# Finding the share of Mo replaced by Ti that gives MoB2 (P6/mmm) a chosen longitudinal speed of sound

The aim is a longitudinal speed of sound of 11.715 km/s for MoB2 (P6/mmm), within 0.200 km/s, and the setting to vary is the share of Mo replaced by Ti. Each run is a PBEsol calculation in Quantum ESPRESSO. My calculations are limited to the following settings: 0, 33.3, 66.7 and 100 %.

Starting at 66.7 %, I find 10.505 km/s. So far the result is too low, but one point alone does not show the direction. At 0 % I obtain 8.559 km/s.

Wrong direction, then. At 100 %, on the other side, the result is 11.682 km/s. That meets the target 11.715 km/s within the tolerance, and I stop.